This part looks for a crystal among 9 crystals that contain strontium whose longitudinal speed of sound is 6.46 km/s, with a tolerance of 0.05 km/s. Candidates are calculated one after the other with PBE+D3(BJ), using CP2K 2026.2. The table below lists the volume per atom of each candidate, taken from earlier calculations.

| candidate | structure | volume per atom (Å³) |
|---|---|---|
| SrGa3 | Cu3Au type | 22.3 |
| SrAgAs | P6_3/mmc | 24.4 |
| SrSnO3 | cubic perovskite | 13.9 |
| Sr3BiN | Pm-3m | 28.5 |
| SrAu2 | P6/mmm | 24.9 |
| Sr3BiAs | Pm-3m | 39.7 |
| BaSrPb6 | Fm-3m | 32.5 |
| Sr3PbO | Pm-3m | 27.8 |
| Sr3BiP | Pm-3m | 37.6 |

Among crystals that contain strontium, the longitudinal speed of sound has mostly been found to decrease as the volume per atom becomes larger in earlier results, so this helped decide which candidate to try next. For the first candidate, Sr3BiN, the calculated longitudinal speed of sound is 4.14 km/s. The value is too low. The next choice is therefore SrSnO3, which has a smaller volume per atom of 13.9 Å³, and its result is 6.48 km/s. With this value inside the tolerance, this crystal is the one that was looked for.